The question is at which biaxial strain in the (0001) plane the minimum optical phonon frequency of Rb4PdPtC4 (P-3m1) reaches 34.19 cm⁻¹, within 0.50 cm⁻¹. Calculations with PBEsol in VASP answer it. Only the settings -3, -1.5, 0, +1.5 and +3 % are available for runs.

At +3 % the result is 32.05 cm⁻¹. The opening run used the extreme setting at one end. Its value lay below the target. The remaining candidates all lie on one side of it. Of these, +1.5 % comes next. It yields 34.34 cm⁻¹. The result matches the target of 34.19 cm⁻¹ within the tolerance. The search stops after two runs. By interpolation, the value of 34.19 cm⁻¹ lies at about +1.60 %.